The task is to find the share of Mg replaced by Zn for which the volume per atom of MgO (rock salt) equals 9.751 Å³, allowing 0.030 Å³. Runs are done with PBE in VASP 6.6.1. Calculations are limited to the settings 0, 25, 50, 75 and 100 %.

Run 1, at 75 %, gives 10.066 Å³. Result above target, direction not yet known. A further run at 50 % gives 9.913 Å³. From a linear estimate the target lies at about 24 %. The run at 25 %, as near as is available, gives 9.750 Å³. This is close enough to 9.751 Å³, so the search ends here, after three runs.